Finding the biaxial strain in the (001) plane that gives HgCdSe2 (P-4m2) a chosen mean nearest-neighbour distance

The question now is at which biaxial strain in the (001) plane the mean nearest-neighbour distance of HgCdSe2 (P-4m2) reaches 2.615 Å, to within 0.001 Å. I answer it with Stillinger-Weber calculations in LAMMPS 22 Jul 2025. I can only run the calculation at -1, -0.5, 0, +0.5 and +1 %, so I will restrict the search to these settings.

At 0 % I obtain 2.624 Å.

I have a value that is too high. Because stretching a crystal usually moves its atoms apart, the next setting to try is -0.5 %, and it yields 2.620 Å.

The linear estimate from the last two runs is about -1.12 %. The nearest setting I can use is -1 %, and there I obtain 2.615 Å.

At -1 %, with 2.615 Å, the target of 2.615 Å is met after three runs.